Crystals of space group Imm2 that contain phosphorus screened for a target band gap

Calculations with r2SCAN (VASP) were run on one candidate after the other to find which of 11 crystals of space group Imm2 that contain phosphorus has a band gap of 1.62 eV, with a tolerance of 0.07 eV.

The table that follows gives the mean atomic mass of each candidate, known in advance.

| candidate | mean atomic mass (u) |
|---|---|
| Al3Ga2As4P | 55.11 |
| Al3Sb2As4P | 65.51 |
| In3As2P | 87.55 |
| Al2InP3 | 43.62 |
| AlIn2P3 | 58.26 |
| B3PN2 | 15.24 |
| Na3PN2O6 | 18.66 |
| Ga3As2P | 65.00 |
| B3As2P | 35.54 |
| Al3As2P | 43.63 |
| TaNb3P4 | 72.95 |

The choice of candidates was guided by earlier results for crystals of space group Imm2 that contain phosphorus, in which those with a higher mean atomic mass mostly show a smaller band gap.

First in line is Al2InP3, yielding 1.84 eV. Too high. A crystal with a higher mean atomic mass is chosen, Al3Ga2As4P (55.11 u), and gives 1.67 eV. Hence this crystal is the one being looked for, and no further candidates need to be examined.